Searching crystals that contain zinc for a target Debye temperature

Target: a Debye temperature of 530.93 K ± 10.00 K, among 10 crystals that contain zinc. Each Debye temperature is calculated individually with MACE-MPA-0 in MACE.

Previous calculations provide the mean nearest-neighbour distance of every candidate, as listed below.

| candidate | mean nearest-neighbour distance (Å) |
|---|---|
| ZnCo2As (Heusler) | 2.51 |
| Zn8Se3S5 (P3m1) | 2.39 |
| MgZn4O5 (R-3m) | 2.16 |
| Zn2Hg2SeS3 (P3m1) | 2.47 |
| HfZnCu2Se4 (I-42m) | 2.47 |
| Zn2AlPN4 (I-4) | 1.80 |
| ZnNiRu2 (P4/mmm) | 2.61 |
| MgZn2TeS2 (Imm2) | 2.45 |
| MnZnPd4 (P2_1/m) | 2.63 |
| Mg4ZnHg3Te6Se2 (Cm) | 2.71 |

The choice of candidate follows a trend seen in earlier results for crystals that contain zinc: a larger mean nearest-neighbour distance mostly comes with a lower Debye temperature.

The search begins with ZnNiRu2, whose Debye temperature is 325.10 K. That is too low, so a crystal with a smaller mean nearest-neighbour distance comes next: MgZn4O5, with a mean nearest-neighbour distance of 2.16 Å. It gives 525.26 K. It is the crystal that was looked for, found after two runs.